The question here is which of 12 crystals that contain hafnium has a band gap of 4.9 eV, to within 0.2 eV. I calculated the band gap of the candidates one after another with PBE, using Quantum ESPRESSO 7.5. Earlier calculations provide the mean nearest-neighbour distance for each of the candidates. These values are collected in the table below.

| candidate | mean nearest-neighbour distance (Å) |
|---|---|
| HfMoN2 (P-3m1) | 2.23 |
| Hf3Si3N8 (R3) | 1.81 |
| HfGeO4 (I-4m2) | 1.95 |
| Sr2ZrHfO6 (Fm-3m) | 2.25 |
| ZrHf4N5 (Immm) | 2.26 |
| Zr3HfO8 (R-3m) | 2.21 |
| Y2Hf2O7 (Fd-3m) | 2.13 |
| Hf3SiGe2O12 (P2) | 1.77 |
| HfMoP2 (Imm2) | 2.51 |
| Ba2SrHf4PbO12 (I4/mmm) | 2.25 |
| La2Hf2O7 (Fd-3m) | 2.17 |
| HfSiO4 (I4_1/a) | 1.75 |

For crystals that contain hafnium, previous results indicate that the band gap is mostly smaller when the mean nearest-neighbour distance is larger. This guided my selection.

1. I started the search with Hf3SiGe2O12, whose band gap came out as 4.3 eV.
2. This is too low, so I turned to a crystal with a smaller mean nearest-neighbour distance: HfSiO4, whose mean nearest-neighbour distance is 1.75 Å. It gave 4.9 eV.

This matches the target of 4.9 eV within the tolerance, so the search ended here after two runs.